To find the thickness of a hydrogen-capped film with (001) faces that brings the electron affinity of SiGe (Pmma) to 3.150 eV (tolerance 0.030 eV), we ran a series of LDA calculations in CP2K 2026.2. Within this study, runs can be made at 5.5, 11, 16.5 and 22 Å and at no other setting.

We started at 22 Å, which gives 3.650 eV. 16.5 Å was tried next, because the first run, made at the end of the range of settings, gave a value that was too high and left candidates on one side only. It gave 3.616 eV. Continuing beyond the previous setting to 11 Å gives 3.484 eV. Moving further in the same direction, to 5.5 Å, yields 3.149 eV. This lies within the tolerance, and the search for 3.150 eV ended after four runs.